# Finding a crystal with the required c-axis lattice thermal conductivity at 300 K among crystals that contain gallium

Task: among 10 crystals that contain gallium, identify one whose c-axis lattice thermal conductivity at 300 K is 118.22 W/(m K) to within 1.00 W/(m K). The c-axis lattice thermal conductivity at 300 K is obtained with PBEsol calculations in the unnamed plane-wave code, one crystal at a time. The mean atomic mass, already known for each candidate, is listed below.

| candidate | structure | mean atomic mass (u) |
|---|---|---|
| Ga3In2As5 | I-4m2 | 81.3 |
| Ga3In2Sb5 | I-4m2 | 104.8 |
| Ga4In3Sb7 | R3m | 105.4 |
| GaAl3N4 | P6_3mc | 25.8 |
| Ga5InAs6 | P3m1 | 76.1 |
| AlGaIn2N4 | R3m | 47.8 |
| Al2GaSbAs2 | P3m1 | 65.9 |
| AlGa4Sb5 | I-4m2 | 91.5 |
| GaB2SbAs2 | P3m1 | 60.5 |
| Mg2GaIn3O8 | R-3m | 42.2 |

For crystals that contain gallium, earlier results show the c-axis lattice thermal conductivity at 300 K is mostly lower where the mean atomic mass is higher. That points the way.

Candidate 1 is Al2GaSbAs2, with a c-axis lattice thermal conductivity at 300 K of 18.77 W/(m K). Too low, so GaAl3N4 is tried next, with its lower mean atomic mass of 25.8 u. Result: 118.21 W/(m K). The result agrees with the target of 118.22 W/(m K) within the tolerance, so this is the crystal sought.